Here the question is which of 9 crystals that contain niobium reaches a formation energy of −0.45 eV/atom within 0.10 eV/atom, answered by calculating one candidate at a time with r2SCAN in VASP.

Listed below is the mean nearest-neighbour distance for each candidate, as known from earlier calculations.

\begin{tabular}{lrr}
\hline
candidate & structure & mean nearest-neighbour distance (Å) \\
\hline
TaNb6 & I4/mmm & 2.856 \\
NbW & Cmmm & 2.787 \\
Hf2NbPb3O9 & P4/mmm & 2.202 \\
CaNbVO6 & P-1 & 1.841 \\
TiTa2Nb2N5 & P-6m2 & 2.210 \\
Zr2Ta3NbN3 & Cm & 2.175 \\
NbCuO3 & Cc & 1.938 \\
KMgNbWO6 & F-43m & 2.126 \\
TiNbSi4 & C2/m & 2.491 \\
\hline
\end{tabular}

In earlier results for crystals that contain niobium, a larger mean nearest-neighbour distance usually came with a higher formation energy. Candidates were selected with this in mind.

To begin, NbCuO3 is taken, giving a formation energy of −2.15 eV/atom. Since the value falls short, a candidate with a larger mean nearest-neighbour distance comes next. That is TiNbSi4 (2.491 Å), which gives −0.47 eV/atom. This matches −0.45 eV/atom within the tolerance, and the search ends with this crystal.